## Screening of crystals that contain aluminium by band gap

Among 10 crystals that contain aluminium, the one with a band gap of 2.52 eV, within 0.08 eV, is sought. The band gap is calculated with HSEsol in VASP for one candidate at a time. Prior to these calculations, all structures were relaxed with HSE06.

The mean atomic mass of each candidate is already known and is listed in the following table.

| candidate | mean atomic mass (u) |
|---|---|
| AlCuTe2 (I-42d) | 86.43 |
| Al4Sb2AsP (Cm) | 57.17 |
| Sr2TaAlO6 (Fm-3m) | 47.92 |
| Al2CuAuSe4 (I-4) | 78.80 |
| AlAgTe2 (I-42d) | 97.51 |
| Al4GaAsP4 (Cm) | 37.65 |
| NbAlO4 (P2_12_12) | 30.65 |
| AlGa2Ag3S6 (P31c) | 56.87 |
| Sr2VAlO6 (Fm-3m) | 34.92 |
| YScAlInN4 (P2/m) | 41.46 |

For crystals that contain aluminium, it is known from earlier results that a higher mean atomic mass is mostly accompanied by a smaller band gap. This trend is used to select the next candidate. The calculation of Al2CuAuSe4 is carried out first and gives 1.67 eV. A lower mean atomic mass is sought in the next candidate because the last result lies below the target. This leads to Al4Sb2AsP, with 57.17 u, which gives 1.42 eV. The result for Al4Sb2AsP moved away from the target, contrary to the rule of thumb, which shows that the mean atomic mass is not the only factor. The search is continued. A lower mean atomic mass is sought in the next candidate because the last result lies below the target. This leads to Sr2VAlO6, with 34.92 u, which gives 2.57 eV. This is within the tolerance around the target of 2.52 eV, so this crystal is the one sought. The search is ended after three runs.